The aim here is to find the biaxial strain in the (001) plane for which Y4Ti2MnCuO12 (P-1) has a maximum atomic spin moment of 3.60 μB, to within 0.01 μB. Calculations were carried out with VASP at the PBE level. Runs are available at -4.5, -3, -1.5 and 0 % and at no other settings.

Starting at 0 %, we obtain 3.65 μB. Since the first run was made at an extreme setting and the value obtained was too high, the remaining settings all lie on one side. Of these, -3 % is the next, and it gives 3.57 μB. From the last two runs, a linear estimate puts the target at approximately -1.9 %. At -1.5 %, the closest available setting, the value is 3.60 μB. This meets the target within the tolerance, and the search is therefore complete.